Among 12 crystals that contain strontium, which one has a formation energy of −3.62 eV/atom, within 0.10 eV/atom? To answer this, we calculate the formation energy with LDA in VASP 6.6.1, one candidate after another. The table below gives the mean nearest-neighbour distance of each candidate, taken from earlier calculations.

| candidate | mean nearest-neighbour distance (Å) |
|---|---|
| BaSrZr2O6 (Amm2) | 2.191 |
| Sr6SnPbO2 (P4/mmm) | 2.729 |
| SrLiSb (Pnma) | 2.938 |
| SrHfMn2Ga10 (Pmmm) | 2.541 |
| SrHfTiPbO6 (I-4) | 2.085 |
| SrPdGe3 (I4mm) | 2.628 |
| BaSrTiSnO6 (P4/mmm) | 2.129 |
| Sr2TiPbO6 (P4/mmm) | 2.129 |
| Sr2ZrRuO6 (P4/mcc) | 2.098 |
| Sr2TiSnO6 (P4mm) | 2.078 |
| Sr2ZrTiO6 (Amm2) | 2.049 |
| Sr2LaHfO6 (Fm-3m) | 2.243 |

We draw on earlier results for crystals that contain strontium. In these, a larger mean nearest-neighbour distance usually comes with a higher formation energy. The search is guided accordingly.

A first calculation, for SrHfTiPbO6, gives a formation energy of −3.25 eV/atom. The value is too high. A smaller mean nearest-neighbour distance is called for, so Sr2ZrTiO6 comes next (2.049 Å). The result is −3.61 eV/atom. The search is complete after two runs. This is the crystal sought.